Our task is to find, among 13 crystals that contain hafnium, a crystal with an elastic constant C44 of 62.67 GPa, within 4.00 GPa. Each candidate is calculated in turn with PET-OMat-S, using UPET.

Each candidate's formation energy is already available from earlier calculations, and the table below sets these values out.

| candidate | structure | formation energy (eV/atom) |
|---|---|---|
| HfSn5N8 | I-4 | −0.0156 |
| HfIr2 | cubic Laves | −0.6674 |
| HfV5N6 | P-6m2 | −1.1355 |
| Hf2Ti2CN3 | R3m | −1.5841 |
| Hf4AlInC2 | P-6m2 | −0.7380 |
| ZrHfAl2Au2 | P-62m | −0.6130 |
| HfCoNiSi2 | P4/nmm | −0.7544 |
| HfTi5Ga4 | P4/m | −0.4093 |
| Hf2VCN2 | P3m1 | −1.3298 |
| Hf3RuN4 | R-3m | −1.2755 |
| Hf4Ti3C3N4 | I4mm | −1.4268 |
| Hf3P4 | I-43d | −0.9978 |
| Hf2TaC3 | P-3m1 | −0.9244 |

Within crystals that contain hafnium, earlier results show that a lower elastic constant C44 is mostly found together with a higher formation energy, and we let this guide the choice.

We start with HfCoNiSi2, whose elastic constant C44 comes out as 97.73 GPa. Since the result is too high, HfTi5Ga4 comes next. Its formation energy of −0.4093 eV/atom is higher. The calculation gives 93.44 GPa. This is too high, so a crystal with a higher formation energy is chosen next: HfSn5N8, with a formation energy of −0.0156 eV/atom. It gives 65.32 GPa. With this result inside the tolerance, we have found the crystal we were looking for.